Looking for a band gap of 4.025 eV within 0.200 eV among 13 crystals of space group P2/m, calculating one candidate at a time with HSE06@PBE in GPAW 26.7.0. The structures used here were relaxed with PBE first. For guidance, the mean atomic mass of each candidate, already known:

```
candidate	mean atomic mass (u)
Mg7ZnO8	22.72
Ca4SnPbO8	43.87
SrMgZnN2	41.06
Si3SnO8	27.58
HfSi3O8	32.56
Li6BrF5	18.04
Si2GeSnO8	31.29
ZnHgPb6Se8	133.81
Mg5ZnO6	23.57
Ga2AsP	61.34
ZrSi3O8	25.29
MgZnB4C4	18.10
SiGe2SnO8	35.00
```

For crystals of space group P2/m, past results show mean atomic mass and band gap mostly moving in opposite directions: a higher mean atomic mass, a smaller band gap. That steers the search.

First candidate: Ca4SnPbO8, with a band gap of 3.159 eV. Too low, so we chose Si3SnO8, with a lower mean atomic mass of 27.58 u. It gives 4.647 eV. From a straight line through the last two results, we'd want a mean atomic mass near 34.39 u. SiGe2SnO8 comes nearest (35.00 u) and gives 3.206 eV. Linear estimate: a mean atomic mass of about 30.78 u. The nearest remaining candidate is Si2GeSnO8 at 31.29 u, which gives 4.020 eV. So this crystal is the one the search was after. Done after four runs.